Finding the biaxial strain in the (111) plane that gives LiZnP (half-Heusler) a chosen maximum zone-centre phonon frequency without LO shift

Which biaxial strain in the (111) plane gives LiZnP (half-Heusler) a maximum zone-centre phonon frequency without LO shift of 391.30 cm⁻¹? The tolerance is 2.00 cm⁻¹. Runs with PBEsol in Quantum ESPRESSO 7.5 settle this. Each run must use one of the settings -3, -2, -1 and 0 %.

The search starts at −3 %. The value there is 414.01 cm⁻¹. The first setting tried was the outermost one available. The value it produced was too high. Only one direction is left open. The next run uses −1 % and returns 390.56 cm⁻¹. The tolerance is met. The search is complete after two runs. Interpolating between the runs gives about −1.06 % for exactly 391.30 cm⁻¹.